# Matching a wanted band gap within crystals with the spinel structure that contain oxygen

I looked for a crystal among 9 crystals with the spinel structure that contain oxygen whose band gap is 6.040 eV to within 0.200 eV, computing one at a time with GLLB-SC in GPAW. The crystal structures used here were relaxed with PBEsol first.

The table gives the mean atomic mass, known beforehand for all candidates.

```
candidate  mean atomic mass (u)
Mg2SiO4                      20
ZnIn2O4                      51
MgGa2O4                      33
Mg2TiO4                      23
Li2WO4                       37
ZnAl2O4                      26
CdAl2O4                      33
MgRh2O4                      42
ZnGa2O4                      38
```

The choice uses a trend from earlier results for crystals with the spinel structure that contain oxygen: where the mean atomic mass is higher, the band gap is mostly smaller.

First candidate ZnAl2O4, result 6.732 eV. Above the target. A higher mean atomic mass is tried with MgGa2O4 (33 u), which gives 6.098 eV. This crystal fits, so the search stops.